Looking through crystals of space group Pm-3m for a crystal of the right density

The task is to pick, from 13 crystals of space group Pm-3m, a crystal whose density is 16.3 g/cm³, within 0.4 g/cm³. The density is computed with PBE+D3(BJ) in VASP 6.6.1, one candidate after another.

Each candidate's mean atomic mass is known beforehand and shown below.

```
candidate  mean atomic mass (u)
Au                          197
Br                           80
Ti3AlC                       37
B                            11
C4F                          13
As                           75
CaB6                         15
K                            39
Li3HS                        11
Pd3PbC                      108
Ag                          108
Li3HSe                       20
CdSe4                        86
```

In crystals of space group Pm-3m, the mean atomic mass and density have tended to move together in earlier results: a higher mean atomic mass mostly means a higher density. That guides the search.

1. The first candidate is Li3HS, with a density of 1.8 g/cm³.
2. Since the result is too low, I moved to a crystal with a higher mean atomic mass, namely Au (197 u), which gives 16.4 g/cm³.

So this is the one, and the search ends after two runs.